**Minimum direct gap across crystals that contain titanium: finding a suitable candidate**

The task is to find which of 12 crystals that contain titanium has a minimum direct gap of 4.0 eV, within 0.1 eV. The minimum direct gap is computed with GLLB-SC in GPAW, one candidate at a time. Before these calculations, all structures had been relaxed with PBE+D3(BJ).

We already have the mean atomic mass for all candidates, as listed here.

```
candidate   structure  mean atomic mass (u)
ZrHf2TiS8        P2/m                  62.7
HfTi2GeO8        Pmm2                  39.6
ZrTiN2Cl2        Pmm2                  39.7
ZrTiS4           P3m1                  44.6
TiSnSe2S2        P3m1                  64.8
Zr3TiSe4S4       P3m1                  63.8
ZrHf2TiS8        C2/m                  62.7
TiBr2F2          Cmmm                  49.1
Hf2TiSe3S3       P3m1                  82.0
TiCl4            P2/c                  37.9
TiSnS4          P-3m1                  49.1
MgTiO3           P4mm                  24.0
```

In earlier results for crystals that contain titanium, candidates with a higher mean atomic mass mostly showed a smaller minimum direct gap. That trend guides the selection here.

1. First up is MgTiO3, with a calculated minimum direct gap of 5.4 eV.
2. That is above the target, so the next candidate should have a higher mean atomic mass: TiCl4, whose mean atomic mass is 37.9 u. It gives 4.0 eV.

This crystal falls within the tolerance of the target, so the search ends with it.